### Matching a target electron affinity within films with (010) faces

Which of 10 films with (010) faces reaches an electron affinity of 4.2 eV within 0.1 eV? We answer this by calculating each candidate in turn with PBE0@PBE in GPAW. The structures come from a prior relaxation with r2SCAN. From earlier calculations, the band gap of each candidate is known:

\begin{tabular}{lrrr}
\hline
candidate & crystal structure & film & band gap (eV) \\
\hline
Cd5HgS6(010) & Cm & 18.9 Å & 2.638 \\
AlIn2AsP2(010) & Cm & 6.2 Å & 1.954 \\
BiSI(010) & Pnma & 6.3 Å & 3.066 \\
Al3As2P(010) & Imm2 & 17.9 Å & 2.299 \\
Al4As3P(010) & Cm & 9.9 Å & 3.016 \\
LaTaO4(010) & P2/c & 11.3 Å & 6.742 \\
Sn2Pb3S5(010) & C2/m & 5.8 Å & 2.974 \\
CsBaI3(010) & Pnma & 5.2 Å & 5.750 \\
Y2O3(010) & Pccn & 18.2 Å & 4.277 \\
AlGa4InN6(010) & Cm & 14.7 Å & 3.579 \\
\hline
\end{tabular}

The choice follows a trend in earlier results for films with (010) faces: a larger band gap usually comes with a smaller electron affinity.

The search starts with CsBaI3(010) and yields 1.7 eV. Too low. The next candidate, Al3As2P(010), has a smaller band gap (2.299 eV) and yields 3.9 eV. The value falls short, so we move to AlIn2AsP2(010), with a smaller band gap of 1.954 eV. It returns 4.1 eV. It is the crystal the search is after, so no further candidate is checked.